Target: maximum zone-centre phonon frequency without LO shift of 189 cm⁻¹ ± 9 cm⁻¹ among 12 crystals that contain cadmium. Candidates are calculated one by one with PET-OMat-S in UPET 0.3.1. Each candidate's bulk modulus is already known from earlier calculations, as listed below.

| candidate | bulk modulus (GPa) |
|---|---|
| Zn2CdNi (P4/mmm) | 79.35 |
| Mg2ZnCdO4 (P3m1) | 109.27 |
| CdCuGe2P4 (I-4) | 71.55 |
| MgCdHgS3 (P3m1) | 52.74 |
| CdHgS2 (R3m) | 51.08 |
| ScAlCdAu (F-43m) | 85.55 |
| MnCd2 (P4/mmm) | 45.45 |
| Zn4CdTe4Se (Imm2) | 42.52 |
| CdTe (rock salt) | 41.85 |
| LiLaCdP2 (Pmmm) | 57.61 |
| ErYCdAg (F-43m) | 60.34 |
| Zn3Cd3Te5Se (Cm) | 38.61 |

Earlier results for crystals that contain cadmium show that those with a higher bulk modulus mostly have a higher maximum zone-centre phonon frequency without LO shift. This guides the choice of the next candidate.

1. The search starts at CdHgS2, which gives a maximum zone-centre phonon frequency without LO shift of 275 cm⁻¹.
2. Above target. Next is Zn3Cd3Te5Se, with a lower bulk modulus of 38.61 GPa: 184 cm⁻¹.

This crystal matches the target within the tolerance, which ends the search after two runs.